This search asks which of 9 crystals of space group R32 reaches a formation energy of -1.572 eV/atom, within 0.080 eV/atom. We use LDA in VASP and calculate one candidate at a time. Earlier calculations already give the mean nearest-neighbour distance of each candidate, as listed in the following table.

| candidate | mean nearest-neighbour distance (Å) |
|---|---|
| SrHfAl2O6 | 1.94 |
| MgHfAl2O6 | 1.89 |
| CaHfAl2O6 | 1.91 |
| SrTiAl2O6 | 1.90 |
| BaHfAl2O6 | 1.97 |
| TaNbH2O6 | 1.55 |
| W5Mo3 | 2.57 |
| GaInO3 | 2.01 |
| Ta2NbN3 | 2.20 |

Our choice was guided by earlier results for crystals of space group R32, which show that those with a larger mean nearest-neighbour distance mostly also have a higher formation energy.

We start with SrHfAl2O6. Its formation energy is -3.472 eV/atom. We need to bring the value up, so the next crystal should have a larger mean nearest-neighbour distance. We pick Ta2NbN3 (2.20 Å) and get -1.575 eV/atom. With this result the crystal meets the requirement, and the search stops.